A volume per atom of 15.99 Å³, within 0.04 Å³, is targeted for Al9Ru2 (P2_1/c) by varying the pressure. All runs were made in UPET 0.3.1 with PET-OMat-S. The available settings are limited to 0, 1.5, 3 and 6 GPa.

Starting at 0 GPa, the result is 16.49 Å³. The value so far is too high. Since pressure lowers the volume per atom, the next run uses 3 GPa, which gives 16.01 Å³. The result is close enough to the target of 15.99 Å³, and two runs were needed in total.